## Finding, among crystals of space group P3m1, a crystal that meets a required minimum direct gap

This section follows a search among 11 crystals of space group P3m1 for a minimum direct gap of 2.7 eV, within 0.1 eV, in which the candidates are calculated one at a time with PBE in SIESTA. Before these calculations were made, the structures had been relaxed with a different method, r2SCAN. The table below lists the mean atomic mass, already known, for each of the candidates.

```
candidate   mean atomic mass (u)
LaYO3                       55.2
InAlN2                      42.5
Mg3Zn3SeS5                  42.4
ScAlBN3                     20.8
Sc4InBAs6                   62.9
GaAlN2                      31.2
Ga2InBN4                    40.1
YAlBN3                      28.1
YGa2BN4                     36.9
ScIn2BN4                    42.7
SnC                         65.4
```

Earlier results for crystals of space group P3m1 show that those with a higher mean atomic mass mostly have a smaller minimum direct gap. This guides the choice among the candidates.

For the first candidate, Sc4InBAs6, the minimum direct gap is found to be 0.2 eV.

As the last result is too low, we move to YGa2BN4, whose mean atomic mass is lower at 36.9 u, and obtain 1.8 eV.

A linear estimate through the last two points gives a mean atomic mass of about 22.3 u for the target. The remaining candidate closest to this is ScAlBN3, with 20.8 u, and the calculation gives 2.7 eV.

This meets the target 2.7 eV within the tolerance, and the search among the crystals concludes after three runs.